# Locating a specified minimum direct gap among crystals that contain germanium

For 8 crystals that contain germanium, the minimum direct gap is calculated with G0W0@HSE06 in VASP 6.6.1, candidate by candidate, until one reaches 9.485 eV within 0.100 eV. These calculations start from structures relaxed with another method, r2SCAN+rVV10.

The table below gives the known mean atomic mass for every candidate.

| candidate | structure | mean atomic mass (u) |
|---|---|---|
| GeH4 | P2_12_12_1 | 15.3 |
| ScGe2SbTe5 | P3m1 | 105.6 |
| Ge4Te3Se | Pm | 94.0 |
| GeC | P6_3/mmc | 42.3 |
| Ge3Te2Se | P3m1 | 92.0 |
| GeH4 | C2/c | 15.3 |
| SiGe4C3 | Pmm2 | 44.3 |
| ScGe2BiTe5 | P3m1 | 115.2 |

Earlier results for crystals that contain germanium show that those with a higher mean atomic mass mostly have a smaller minimum direct gap. The search uses this to choose the next candidate. First calculated is SiGe4C3. Its minimum direct gap comes out as 1.312 eV. To raise the result, the search moves to a lower mean atomic mass, choosing GeH4 (P2_12_12_1) (15.3 u). Its result is 9.489 eV. This crystal meets the target of 9.485 eV, found after two runs.